This search covered 10 crystals that contain oxygen and sought a density of 8.32 g/cm³, within 0.20 g/cm³. Each candidate was calculated individually with PET-MAD-S 1.6 using UPET.

The mean atomic mass, already known for every candidate, is listed in the following table.

```
candidate  structure  mean atomic mass (u)
Li8GeSnO8       Amm2                  20.8
ZrSiO         P4/nmm                  45.1
TaVO5            P-1                  44.6
SrCaHf2O6      I-42m                  58.1
NbWCO           Pmma                  76.2
TiGeO4          Cmmm                  30.7
Sr2VInO6      P4/mmm                  43.7
ZrHfO4          Pban                  55.6
Ta2Pb2O7       Fd-3m                  80.8
SnSiO4        C222_1                  35.1
```

For crystals that contain oxygen, earlier results indicated that the density was mostly higher when the mean atomic mass was higher. The choice of candidates followed this trend. First, 5.66 g/cm³ was obtained for Sr2VInO6. As the result was too low, ZrHfO4 followed, with a higher mean atomic mass of 55.6 u. It gave 8.24 g/cm³. The search among crystals ended here, as this candidate matched the target within the tolerance.